Finding a crystal with a wanted minimum direct gap among crystals of four elements

The question was which of 13 crystals of four elements has a minimum direct gap of 1.284 eV, within 0.100 eV. The minimum direct gap had to be calculated with rSCAN in GPAW for one candidate at a time. The structures were not relaxed in these calculations but had been relaxed with PBEsol before.

Below is the mean atomic mass of every candidate, which did not need to be calculated:

| candidate | mean atomic mass (u) |
|---|---|
| AlGaInP3 (P3m1) | 50.74 |
| Sc2AlGa3N6 (P3m1) | 34.18 |
| LiTa2HO6 (R3) | 46.58 |
| Al2GaSbP2 (I-4m2) | 51.23 |
| Ga4As2PN (I-4) | 59.21 |
| BeCdSeS (P3m1) | 58.11 |
| NaLiNb2O6 (R3) | 31.17 |
| Sc2GaInO6 (R3) | 37.04 |
| Hg2PbSeS2 (I-4m2) | 125.25 |
| Li2TaNbO6 (Amm2) | 38.37 |
| YGa4BN6 (P3m1) | 38.55 |
| Cd4TeSe2S (Pmm2) | 95.91 |
| Ga4Sb2AsP (Pm) | 78.54 |

To choose the next candidate, I relied on earlier results for crystals of four elements: those with a higher mean atomic mass mostly show a smaller minimum direct gap.

The search began with Sc2AlGa3N6, which gave 2.356 eV. As the value was too high, I moved to Ga4As2PN, whose mean atomic mass of 59.21 u is higher. It gave 0.861 eV. Joining the last two results by a straight line suggests a mean atomic mass of about 52.13 u. I took Al2GaSbP2 (51.23 u), the nearest of those left, and obtained 1.330 eV. This is the crystal sought. The search took three runs in total.